One at a time, candidates from 8 crystals that contain silver are calculated with rVV10 in the unnamed code, until one shows a minimum direct gap of 1.28 eV within 0.04 eV.

The table below lists the volume per atom of every candidate, taken from earlier calculations.

```
candidate        volume per atom (Å³)
AgBP2S6 (C2)                   21.122
AgNO2 (Imm2)                   13.635
Ag2C2SN2O (Pm)                 17.402
Ag2TeO3 (Pma2)                 16.152
AgC2N3 (Cmcm)                  14.142
AgSbCl4 (C2/m)                 27.105
Ag2WSe4 (I-42m)                27.406
AgCNO (Cmcm)                   15.305
```

For crystals that contain silver, earlier results suggest that the minimum direct gap is mostly smaller where the volume per atom is larger. The choice of candidates follows this trend.

The search starts with Ag2C2SN2O, whose minimum direct gap comes out as 2.19 eV.

Since the value is too high, the search turns to a larger volume per atom, choosing AgSbCl4 (27.105 Å³). It gives 1.48 eV.

Too high, so Ag2WSe4 is tried next, with a larger volume per atom of 27.406 Å³. Its result is 1.28 eV.

This is the crystal the search was looking for, found after three runs.